One candidate at a time, PBEsol calculations in CP2K 2026.2 give the ionisation energy of 14 films that contain oxygen, with the aim of reaching 5.787 eV within 0.200 eV. Structural relaxation had been done earlier, with HSE06.

Earlier calculations give the following band gap for each of the candidates.

```
candidate,crystal structure,film,band gap (eV)
Mg2V2O7(110),C2/m,10.1 Å,2.93
Ba2Sn3O8(110),C2/m,5.7 Å,1.95
LaNbO4(110),C2/c,9.8 Å,3.99
Sr3SiO(100),Pnma,7.1 Å,0.33
HfO2(010),Pnma,9.9 Å,3.85
Ca2Ge3O8(110),C2/m,10.3 Å,3.02
NbGaO4(001),P2/c,4.9 Å,2.65
LaTaO4(110),Cmc2_1,3.8 Å,4.20
Ba2Cu2O3(100),C2/m,6.5 Å,1.61
SrZnO2(010),Pnma,6.6 Å,1.77
Sc6TeO12(10-11),R-3,11.8 Å,2.97
Ba3MoO6(010),C2/m,6.0 Å,2.63
MgGeO3(10-11),R-3,8.2 Å,2.46
TeO2(100),P2_12_12_1,8.6 Å,2.53
```

Among films that contain oxygen, a larger band gap has mostly gone with a higher ionisation energy in earlier results, and the search uses this as a guide. The first candidate is Sc6TeO12(10-11), and its ionisation energy comes out as 6.212 eV. With the value too high, a candidate with a smaller band gap follows. NbGaO4(001), whose band gap is 2.65 eV, gives 7.104 eV. The result for NbGaO4(001) moved away from the target, against the rule of thumb, so the band gap is not all that counts. The search continues. With the value too high, a candidate with a smaller band gap follows. SrZnO2(010), whose band gap is 1.77 eV, gives 5.039 eV. A straight line through the last two results puts the target at a band gap of about 2.09 eV. Of the candidates left, Ba2Sn3O8(110) comes nearest (1.95 eV), and it gives 4.824 eV. The rule of thumb does not hold for Ba2Sn3O8(110), whose result moved away from the target. Other factors besides the band gap play a part, and the search goes on. With the value too low, a candidate with a larger band gap follows. TeO2(100), whose band gap is 2.53 eV, gives 6.508 eV. According to a straight line through the last two results, a band gap of about 2.28 eV should meet the target. The closest of the remaining crystals is MgGeO3(10-11), with 2.46 eV, which gives 5.848 eV. The search ends here, as this crystal is the one that was looked for.